Of 11 phosphorus-doped crystals, the one whose maximum gap near the Fermi level equals 0.450 eV to within 0.050 eV is to be identified. Calculations are done singly, with PBEsol using Quantum ESPRESSO 7.5.

From previous calculations, the following values of the distance to the site's neighbours are known for the candidates.

| candidate | crystal structure | defect | mean distance to neighbours (Å) |
|---|---|---|---|
| LiCrO2 | R-3m | P-doped, cell of 28 atoms | 2.2841 |
| GeC | zinc blende | P-doped, cell of 32 atoms | 1.8322 |
| Cd3HgSe2S2 | Pmm2 | P-doped, cell of 32 atoms | 2.4681 |
| Ca3GeO | Imma | P-doped, cell of 30 atoms | 3.3089 |
| CdSe | wurtzite | P-doped, cell of 36 atoms | 2.4845 |
| KLaTi2O6 | Pmm2 | P-doped, cell of 40 atoms | 2.2943 |
| AlAgO2 | P6_3/mmc | P-doped, cell of 32 atoms | 2.4431 |
| BaSrTi2O6 | I4mm | P-doped, cell of 40 atoms | 2.2939 |
| SiGeN2O | Cm | P-doped, cell of 30 atoms | 2.2148 |
| In2CdO4 | spinel | P-doped, cell of 28 atoms | 2.5016 |
| Si3GeO8 | Cmmm | P-doped, cell of 24 atoms | 2.1335 |

In earlier work on phosphorus-doped crystals, crystals with a larger distance to the site's neighbours have mostly shown a smaller maximum gap near the Fermi level. The next candidate is chosen with this in mind. The search began with P-doped SiGeN2O. Its maximum gap near the Fermi level came out as 1.834 eV. As the value is too high, the search moved to a larger distance to the site's neighbours, choosing P-doped Ca3GeO (3.3089 Å). The calculation gave 0.206 eV. As the value is too low, the search moved to a smaller distance to the site's neighbours, choosing P-doped CdSe (2.4845 Å). The calculation gave 0.462 eV. The result matches the target of 0.450 eV, so this is the crystal that was looked for. The search took three runs.